Screening of crystals that contain oxygen for a prescribed band gap

The search covers 10 crystals that contain oxygen, with a target band gap of 6.36 eV and a tolerance of 0.10 eV. Calculations are made with r2SCAN+D4 in the unnamed plane-wave code, one candidate at a time. Prior to these calculations, the structures had been relaxed with PBE.

Known values of the mean atomic mass for all candidates are as follows.

| candidate | structure | mean atomic mass (u) |
|---|---|---|
| Mg3ZnO4 | R-3m | 25 |
| Ga3InO6 | R3 | 42 |
| SiO2 | C2 | 20 |
| In2O3 | R-3c | 56 |
| GaIn3O6 | R3 | 51 |
| Zn2CdO3 | Cmc2_1 | 49 |
| GaInO3 | R3c | 47 |
| InCuO2 | P6_3/mmc | 53 |
| Ga2O3 | R-3c | 37 |
| CdSO4 | Pmn2_1 | 35 |

For crystals that contain oxygen, earlier calculations indicate that the band gap is mostly smaller where the mean atomic mass is higher. Candidates are selected with this in mind. A band gap of 3.85 eV is obtained for Mg3ZnO4, the first candidate. This is too low, so a crystal with a lower mean atomic mass is taken next: SiO2, with 20 u. It gives 6.40 eV. The search among the crystals ends here, since this one fulfils the condition.